This section describes a search for the thickness of a film with (010) faces that brings the mean nearest-neighbour distance of CaSn (Cmcm) to 3.074 Å, with a tolerance of 0.001 Å. All runs use PBEsol in VASP 6.6.1. Calculations can be performed only at 5.7, 11.5, 17.2 and 22.9 Å.

The first run is made at 5.7 Å and gives 3.101 Å. The first run was made at the extreme setting of the range, and the value obtained there was too high. Only settings on one side remain, so 11.5 Å is run next. It gives 3.084 Å. Moving on in the same direction, a run at 22.9 Å is made, giving 3.075 Å. The target is met at 22.9 Å, where the value is 3.075 Å. The search required three runs.